## Adjusting pressure to obtain a given band gap for LuNbSiGeO8 (I-4m2)

I want to find the pressure at which LuNbSiGeO8 (I-4m2) has a band gap of 4.44 eV, within 0.01 eV. For this, I run HSE06+D3(BJ)-ATM calculations in the unnamed code. The crystal structures were relaxed beforehand with PBE. I can run the calculations only at the following settings: 0, 2, 4 and 8 GPa.

At 0 GPa, the first calculation yields 4.38 eV. 4 GPa is my second choice: the first run sat at one end of the available settings and returned a value that was too low, so the remaining options all lie on one side. The run with 4 GPa gives 4.49 eV. I estimate the target at about 2.2 GPa with a straight line through the previous two runs. Running at 2 GPa, the nearest setting, I obtain 4.44 eV. With this the target is met, and I close the search after three runs.